For Al4C3 (R-3m), we look for the pressure that brings the lattice thermal conductivity at 300 K to 24.99 W/(m K), allowing a tolerance of 0.40 W/(m K). Each run is a PET-OMat-S calculation in UPET. The settings open to us are limited to 0, 2, 4 and 8 GPa, so only these can be considered.

Our starting point is 0 GPa. There the result is 23.12 W/(m K). Since the first run sat at an extreme setting and gave too low a value, only one direction is left to search. The next run used 4 GPa. It gave 26.89 W/(m K). Fitting a straight line to the last two points, we expect the target at roughly 2.0 GPa. The closest available choice, 2 GPa, yields 25.12 W/(m K). This is within the tolerance, so the search ends here.